The question is at which strain along [111] under uniaxial stress the volume per atom of TaC (rock salt) equals 10.899 Å³, to within 0.007 Å³. It is answered by PBEsol calculations carried out in VASP. Runs are available only at the following settings: -1.5, -0.75, 0, +0.75 and +1.5 %.

First run: setting +1.5 %, result 11.037 Å³. The current result is too high. It is known that stretching a crystal usually gives it more volume. Accordingly, +0.75 % is chosen next. Result: 11.002 Å³. A straight line through the last two runs reaches the target at about -1.46 %. The nearest available setting is -1.5 %, which gives 10.899 Å³. This value lies within the tolerance around the target of 10.899 Å³, so the search stops here.